**Required strain along [0001] under uniaxial stress for a target mean nearest-neighbour distance in Si2Ge2SnC (P3m1)**

Task: find the strain along [0001] under uniaxial stress at which the mean nearest-neighbour distance of Si2Ge2SnC (P3m1) reaches 2.220 Å, within 0.001 Å. Calculations use PET-OMat-S in UPET 0.3.1. Results can be obtained only for -3, -2, -1 and 0 %.

We begin at 0 % and get 2.231 Å. Current result: too high. From physics, stretching a crystal usually moves its atoms apart. So the search moves to −2 %. Result: 2.224 Å. The last two points, joined by a straight line, hit the target near −3.1 %. Next run: −3 %. Result: 2.220 Å. This is within the tolerance. The search ends after three runs.